Here 10 crystals of three elements are screened for a minimum direct gap of 0.71 eV, within 0.10 eV. The minimum direct gap of each candidate is computed separately with RPBE in VASP. Before these calculations, all structures were relaxed with PBEsol.

The mean atomic mass of each candidate is already known and listed below.

```
candidate  structure  mean atomic mass (u)
GaAlN2          P3m1                 31.18
Si5GeN8           Pm                 23.22
Sc2Ge2Te5      P-3m1                 97.02
InAlN2          P3m1                 42.45
TiSiO4            C2                 23.32
SiGeO4          P2_1                 27.45
SiSnSe4           C2                 77.11
Al3Ga2Sb5         C2                 82.92
Ta3NbO10          Pm                 56.84
ZnCdF4          Cmmm                 42.30
```

Among crystals of three elements, a higher mean atomic mass mostly goes with a smaller minimum direct gap, as earlier results show. The search uses this to choose the next candidate.

Beginning with SiSnSe4, the calculated minimum direct gap is 1.11 eV. Since the result lies above the target, a crystal with a higher mean atomic mass is taken next: Al3Ga2Sb5, at 82.92 u, which gives 1.03 eV. The result is above the target. The next candidate, Sc2Ge2Te5, has a higher mean atomic mass of 97.02 u and gives 0.70 eV. The result meets the target of 0.71 eV within the tolerance. This crystal is the one sought, and the search ends after three runs.